Which of these 14 crystals of two elements has a density of 6.2 g/cm³, within 0.3 g/cm³? We calculate the density one candidate at a time, using PBEsol+D4 in GPAW.

The search starts from the known mean atomic mass of each crystal, listed here.

\begin{tabular}{lrr}
\hline
candidate & structure & mean atomic mass (u) \\
\hline
TiSe2 & CdI2 type & 68.6 \\
Fe3Ge & Cu3Au type & 60.0 \\
CdO2 & CdI2 type & 48.1 \\
TiNi & CsCl type & 53.3 \\
PbO & P4/nmm & 111.6 \\
NaCl & CsCl type & 29.2 \\
PtS2 & CdI2 type & 86.4 \\
Ti2O & CdI2 type & 37.2 \\
WB2 & P6/mmm & 68.5 \\
Ta3Ru & Fm-3m & 161.0 \\
CuO & Cccm & 39.8 \\
Fe2Ge & P6/mmm & 61.4 \\
PtMo3 & Cu3Au type & 120.7 \\
CrB2 & P6/mmm & 24.5 \\
\hline
\end{tabular}

For crystals of two elements, earlier results show a trend: those with a higher mean atomic mass mostly have a higher density. The search uses this. We start with CdO2. Result: 7.0 g/cm³. Too high. We choose Ti2O, with a lower mean atomic mass of 37.2 u. It gives 5.2 g/cm³. The last two results, on a straight line, point to a mean atomic mass of about 43.3 u. CuO (39.8 u) is nearest and gives 6.2 g/cm³. That matches the target of 6.2 g/cm³. This is the crystal sought.